# Adjusting biaxial strain in the (100) plane to reach a target volume per atom in BaSn2PbO6 (Pmm2)

For BaSn2PbO6 (Pmm2), the biaxial strain in the (100) plane is varied until the volume per atom comes to 14.95 Å³ within 0.03 Å³, with each run calculated by SevenNet-0 in SevenNet. At present, the calculations can be carried out at -1, 0, +1 and +2 % only.

Starting at 0 %, the calculation gives 14.54 Å³. So far the result is too low. It is known that stretching a crystal usually gives it more volume. Following this, the search moves to +1 % and obtains 14.74 Å³. Next, +2 % is chosen as the setting nearest to +2.0 %, where a straight line through the last two runs meets the target. It gives 14.95 Å³. This lies within the tolerance, so the search ends here.

For reference, all runs carried out so far are collected here in the order they were made.

```
strain (%),volume per atom (Å³)
0,14.54
1,14.74
2,14.95
```